The aim is to find which of 9 crystals of three elements has a c-axis thermal expansion coefficient at 300 K of 9.2 ×10⁻⁶/K, to within 0.8 ×10⁻⁶/K. The c-axis thermal expansion coefficient at 300 K is calculated for one candidate at a time with PBEsol in Quantum ESPRESSO.

Earlier calculations give the following values of Debye temperature for the candidates.

| candidate | structure | elastic Debye temperature (K) |
|---|---|---|
| LiYSe2 | R-3m | 287 |
| ZrSiS | P4/nmm | 563 |
| TaNbMo2 | P4/mmm | 367 |
| Al2AsP | R-3m | 458 |
| ZnGeN2 | R-3m | 587 |
| NaInSe2 | R-3m | 255 |
| CaCd2As2 | P-3m1 | 268 |
| ZnBeS2 | R3m | 469 |
| RbTlO2 | R-3m | 251 |

Earlier results for crystals of three elements show that those with a higher Debye temperature mostly have a smaller c-axis thermal expansion coefficient at 300 K, and this guides the choice of candidates.

1. A first calculation, for ZnBeS2, returns 6.1 ×10⁻⁶/K.
2. Since the result is below the target, Al2AsP is chosen next for its lower Debye temperature of 458 K. Its result is 9.8 ×10⁻⁶/K.

With this the search is complete after two runs: this is the crystal required.